**Screening crystals with the antifluorite structure for one particular minimum optical phonon frequency**

The task is to find, among 9 crystals with the antifluorite structure, one with a minimum optical phonon frequency of 127.98 cm⁻¹, give or take 6.00 cm⁻¹. Each candidate is calculated in turn with r2SCAN in GPAW 26.7.0. For each candidate, the mean nearest-neighbour distance comes from earlier calculations. They are listed below.

```json
[
  {"candidate": "In2Au", "mean nearest-neighbour distance (Å)": 2.85},
  {"candidate": "Zn2Ge", "mean nearest-neighbour distance (Å)": 2.58},
  {"candidate": "Al2Pt", "mean nearest-neighbour distance (Å)": 2.56},
  {"candidate": "Al2Cu", "mean nearest-neighbour distance (Å)": 2.49},
  {"candidate": "Al2Ni", "mean nearest-neighbour distance (Å)": 2.44},
  {"candidate": "Mg2Sb", "mean nearest-neighbour distance (Å)": 2.97},
  {"candidate": "Zn2Si", "mean nearest-neighbour distance (Å)": 2.53},
  {"candidate": "Ga2Pt", "mean nearest-neighbour distance (Å)": 2.57},
  {"candidate": "Zn2Sn", "mean nearest-neighbour distance (Å)": 2.75}
]
```

The choice of candidates draws on a trend seen in crystals with the antifluorite structure. There, a larger mean nearest-neighbour distance mostly goes with a lower minimum optical phonon frequency.

We start with Al2Pt. The calculation gives 236.30 cm⁻¹.

That is too high, so the next candidate should have a larger mean nearest-neighbour distance. The choice is In2Au, whose mean nearest-neighbour distance is 2.85 Å. It gives 116.57 cm⁻¹.

The result is too low. The next pick is Zn2Ge, with a smaller mean nearest-neighbour distance of 2.58 Å. It returns 127.61 cm⁻¹.

This crystal matches 127.98 cm⁻¹ closely enough. The search is over.